This search looked for a crystal among 8 yttrium-doped crystals whose change in volume per atom came to 0.74 % within 0.08 %, calculating each candidate in turn with PBE+D3(BJ) in VASP.

Values of the distance to the site's neighbours, taken from earlier calculations, were available for all candidates and are listed below.

| candidate | crystal structure | defect | mean distance to neighbours (Å) |
|---|---|---|---|
| HfSeS | P3m1 | Y-doped, cell of 27 atoms | 2.7397 |
| HfIN | R-3m | Y-doped, cell of 24 atoms | 2.3111 |
| HfPtTeSe3 | P3m1 | Y-doped, cell of 24 atoms | 2.8069 |
| TaMoS4 | P-6m2 | Y-doped, cell of 24 atoms | 2.5950 |
| SrH4O3 | Pmc2_1 | Y-doped, cell of 32 atoms | 2.7744 |
| TaWSe2S2 | P3m1 | Y-doped, cell of 36 atoms | 2.7186 |
| ZrHf3SeS7 | Cm | Y-doped, cell of 24 atoms | 2.6671 |
| ZrHf2Se3S3 | P3m1 | Y-doped, cell of 36 atoms | 2.7203 |

Earlier results for yttrium-doped crystals had shown that those with a larger distance to the site's neighbours mostly had a smaller change in volume per atom. This guided the choice of candidates.

The search started with Y-doped ZrHf2Se3S3, for which the result was 0.22 %.

This was too low, so a crystal with a smaller distance to the site's neighbours came next: Y-doped ZrHf3SeS7, with 2.6671 Å. It gave 0.80 %.

This was the crystal that had been looked for, and the search ended.